Searching palladium-doped crystals for a crystal with a given change in volume per atom

We calculate the change in volume per atom of 12 palladium-doped crystals one by one with PBE in the unnamed code until one reaches 0.38 % within 0.07 %. For each candidate, the distance to the site's neighbours is already known from earlier calculations:

| candidate | crystal structure | defect | mean distance to neighbours (Å) |
|---|---|---|---|
| Co4RuSi10 | Immm | Pd-doped, cell of 30 atoms | 2.488 |
| Pt | fcc | Pd-doped, cell of 27 atoms | 2.801 |
| CaRh2 | cubic Laves | Pd-doped, cell of 24 atoms | 2.717 |
| Al3CoNiPt | C2/m | Pd-doped, cell of 24 atoms | 2.749 |
| ScAl | CsCl type | Pd-doped, cell of 32 atoms | 2.906 |
| LuInAu2 | Heusler | Pd-doped, cell of 32 atoms | 2.968 |
| Al8CoCuRu2 | P4/mmm | Pd-doped, cell of 48 atoms | 2.566 |
| AlNi | R-3m | Pd-doped, +1.6% biaxial strain in the (0001) plane, cell of 32 atoms | 2.695 |
| PtRu2 | Immm | Pd-doped, cell of 27 atoms | 2.763 |
| NiPtSi2 | Pmc2_1 | Pd-doped, cell of 32 atoms | 2.621 |
| Al2CoNi | Heusler | Pd-doped, cell of 32 atoms | 2.568 |
| HfTiO4 | Cm | Pd-doped, cell of 48 atoms | 2.052 |

For palladium-doped crystals, earlier results show that the change in volume per atom mostly falls as the distance to the site's neighbours rises, with a larger distance to the site's neighbours giving a smaller change in volume per atom. This steers the search. First we calculate Pd-doped Al3CoNiPt and obtain -0.14 %. The result is too low, so we move to a crystal with a smaller distance to the site's neighbours: Pd-doped NiPtSi2, with 2.621 Å. It gives 1.41 %. Too high. We therefore turn to Pd-doped CaRh2, whose distance to the site's neighbours is larger at 2.717 Å, and obtain 0.38 %. With this result the crystal matches 0.38 %, and the search stops after three runs.